We want the strain along [001] under uniaxial stress at which In7Pd3 (Im-3m) has a density of 8.784 g/cm³, to within 0.007 g/cm³. The runs below use PBEsol in VASP 6.6.1. Keep in mind that the calculations are available at -1.2, 0, +1.2 and +2.4 % and at no other settings.

A first calculation at -1.2 % returns 8.921 g/cm³. The current value is too high, and stretching a crystal usually lowers its density. This points to +1.2 % as the next setting. The run gives 8.832 g/cm³.

Fitting a straight line to the last two runs gives about +2.5 %. The nearest available setting, +2.4 %, yields 8.783 g/cm³. That meets the target within the tolerance, which ends the search after three runs.